# Tuning the band gap of MgO (rock salt) by biaxial strain in the (001) plane

Using r2SCAN in VASP 6.6.1, we looked for the biaxial strain in the (001) plane at which the band gap of MgO (rock salt) comes to 5.476 eV, allowing a deviation of 0.020 eV. Calculations are available only at -1.6, -0.8, 0, +0.8 and +1.6 %, so the answer is limited to these settings.

Starting at 0 %, we obtain 5.729 eV. This is too high, and since one run does not show which way to go, we made a second run at -1.6 %, which gives 5.920 eV.

A straight line through the last two runs reaches the target at about +2.12 %. The nearest available setting is +1.6 %, which gives 5.478 eV. This lies within the tolerance around the target of 5.476 eV, so the search ends after three runs.